Among 11 crystals of space group R3m, I looked for one with a bulk modulus of 25.1 GPa within 6.0 GPa, calculating the bulk modulus with MACE-MPA-0+D3(BJ) in MACE for one candidate at a time. From earlier calculations, I compiled the formation energy of all candidates, as listed below.

```
candidate,formation energy (eV/atom)
YSc3InN5,-1.5807
VCu3SeS3,-0.5540
Zn2AlGaIn2O8,-2.0432
Al6GaP7,-0.5591
Al2SeS,-0.7670
InSe,-0.5047
BaTiO3,-3.3210
YSc3GaN5,-1.6408
YSc3AlN5,-1.8360
ScZnAlO4,-2.6673
Al3In2As3P2,-0.3237
```

Earlier results for crystals of space group R3m show that those with a higher formation energy mostly have a lower bulk modulus. I used this trend to guide the choice of candidates. I began with YSc3GaN5 and found a bulk modulus of 197.7 GPa. With the result too high, I selected InSe, which has a higher formation energy of -0.5047 eV/atom. It yielded 26.6 GPa. At 26.6 GPa, the 25.1 GPa target is met by InSe. In all, the search required two runs.